For ZrCrCN (R3m), the biaxial strain in the (0001) plane is sought at which the density equals 6.798 g/cm³, with a tolerance of 0.007 g/cm³. The values are obtained from calculations with PBEsol in VASP 6.6.1. Only the settings -1.5, -1, -0.5 and 0 % are accessible to calculation.

The search begins at 0 %, where the result is 6.753 g/cm³. The result so far is too low. The relation that stretching a crystal usually lowers its density determines the side on which the search continues, and the calculation at -0.5 % yields 6.800 g/cm³. This agrees with the target within the tolerance, so no further calculation is required.